Picking one of the crystals that contain caesium by its elastic constant C11

There are 13 crystals that contain caesium to choose from. The target is an elastic constant C11 of 44.9 GPa, with a tolerance of 3.0 GPa. The candidates are calculated one after another with SevenNet-l3i5 in SevenNet. For each candidate, the mean nearest-neighbour distance is already known from earlier work. The table shows these values.

| candidate | mean nearest-neighbour distance (Å) |
|---|---|
| Cs3LuBr6 (Fm-3m) | 3.13 |
| Cs3NbO8 (I-42m) | 1.93 |
| CsAlSiO4 (P6_3) | 1.87 |
| CsRbTiCl6 (F-43m) | 2.66 |
| Cs2TiI3Br3 (R3m) | 2.95 |
| Cs2RbF3 (I4/mmm) | 2.92 |
| Cs4NbAlBr12 (R-3m) | 2.80 |
| CsRbGeF6 (P3m1) | 2.12 |
| CsCaF3 (cubic perovskite) | 2.48 |
| Cs4NbPtF12 (P-3m1) | 2.22 |
| Cs2AgPBr6 (P4/mmm) | 2.88 |
| Cs3K2AgSb2 (R-3m) | 3.40 |
| Cs4NbGaBr12 (R-3m) | 2.82 |

The choice of candidate follows earlier results. For crystals that contain caesium, the elastic constant C11 mostly falls as the mean nearest-neighbour distance rises.

1. The search begins with Cs4NbGaBr12. Its elastic constant C11 is 12.8 GPa.
2. The last result is below the target. So I looked for a smaller mean nearest-neighbour distance. Cs4NbPtF12 has a mean nearest-neighbour distance of 2.22 Å and gives 28.0 GPa.
3. This result is too low. So the next candidate should have a smaller mean nearest-neighbour distance. I chose Cs3NbO8, with a mean nearest-neighbour distance of 1.93 Å. It gives 45.2 GPa.

This crystal meets the target. No further candidates need to be checked.